Among 9 phosphorus-doped crystals, one is sought whose change in volume per atom is −3.59 % within 0.10 %. Calculations with PET-OMat-S+D3(BJ) in UPET 0.3.1 are run on one candidate after another. Here is the distance to the site's neighbours of each candidate, from earlier calculations.

| candidate | crystal structure | defect | mean distance to neighbours (Å) |
|---|---|---|---|
| HfSn2SeS5 | P3m1 | P-doped, cell of 36 atoms | 2.5872 |
| KPt2S3 | R-3m | P-doped, cell of 24 atoms | 2.3243 |
| SnSeS | P2_1/m | P-doped, cell of 24 atoms | 2.6108 |
| Sb2S3 | C2/m | P-doped, cell of 30 atoms | 2.5995 |
| Mg2Zn2HgSe5 | I-4m2 | P-doped, cell of 50 atoms | 2.4212 |
| ZrHfS4 | P-3m1 | P-doped, cell of 36 atoms | 2.5740 |
| Hf4SeS7 | P3m1 | P-doped, cell of 36 atoms | 2.5245 |
| W3MoSe5S3 | P3m1 | P-doped, cell of 36 atoms | 2.4343 |
| MgTe | R3m | P-doped, cell of 24 atoms | 2.4526 |

In earlier results for phosphorus-doped crystals, the change in volume per atom was mostly smaller where the distance to the site's neighbours was larger. This helps decide which candidate to try. Candidate one is P-doped ZrHfS4, which gives −0.19 %. The result is too high. We move to P-doped SnSeS, whose distance to the site's neighbours is larger at 2.6108 Å, and get −3.64 %. Found it after two runs. The search ends.